The search covers 8 crystals that contain chlorine. The goal is a density within 0.1 g/cm³ of 2.6 g/cm³, computed with PBE in VASP 6.6.1 for one candidate after another. The table lists the known mean atomic mass of every candidate.

| candidate | structure | mean atomic mass (u) |
|---|---|---|
| Cs2WCl2F4 | P4/mmm | 66.28 |
| Na2LiBr2Cl | P3m1 | 41.36 |
| GaCuAsCl | I2_12_12_1 | 60.91 |
| RbPbCl3 | cubic perovskite | 79.80 |
| K3TlCl4 | Pm-3m | 57.93 |
| Li6Se2ICl | P4/mmm | 36.19 |
| CaCdPCl | Pmm2 | 54.73 |
| Li2MnCl4 | I4/mmm | 30.09 |

The choice follows a trend from earlier results for crystals that contain chlorine: where the mean atomic mass is higher, the density is mostly higher as well. The first candidate is RbPbCl3, with a density of 3.6 g/cm³. To bring the value down, the next choice has a lower mean atomic mass: K3TlCl4, with 57.93 u, giving 2.9 g/cm³. The value is too high. Moving to a lower mean atomic mass, we take CaCdPCl, whose mean atomic mass is 54.73 u, and obtain 3.7 g/cm³. Contrary to what its mean atomic mass suggests, the value for CaCdPCl moved away from the target. Factors other than the mean atomic mass matter, and the search goes on. To bring the value down, the next choice has a lower mean atomic mass: Li2MnCl4, with 30.09 u, giving 2.5 g/cm³. That matches the target of 2.6 g/cm³, and the search among the crystals stops here.